This memo records a search for the biaxial strain in the (001) plane at which SrNi2As2 (I4/mmm) has a mean nearest-neighbour distance of 2.5358 Å, within 0.0020 Å, using MACE-MPA-0 in MACE 0.3.16. The set of permitted settings is -2.4, -1.2, 0, +1.2 and +2.4 %. Runs outside this set are not possible.

Starting at 0 %, the calculation gives 2.5537 Å. Status: too high. Because stretching a crystal usually moves its atoms apart, the search moves to -2.4 %, which yields 2.5352 Å. The result meets the target of 2.5358 Å within tolerance. The search ends after two runs. Interpolated between runs, the value would be exactly 2.5358 Å at roughly -2.32 %.